### Finding the pressure that gives Rh (fcc) its wanted lattice parameter a

For Rh (fcc), we search for the pressure that brings the lattice parameter a to 3.7667 Å, within 0.0040 Å. Each run uses r2SCAN in GPAW. Only the settings 0, 5, 10 and 15 GPa are available for a run, and the search stays within them.

A first run at 5 GPa returns 3.7974 Å. At this point the value is too high. The next run uses 10 GPa, because pressure usually shortens the lattice parameters, and it gives 3.7772 Å.

The last step goes the right way but not far enough, so we move on to 15 GPa. It gives 3.7584 Å. The target of 3.7667 Å lies between the results for 10 GPa and 15 GPa, two neighbouring settings, but neither result falls within the tolerance. The closest is 15 GPa, with 3.7584 Å. A straight line between the two results reaches the target at about 12.8 GPa.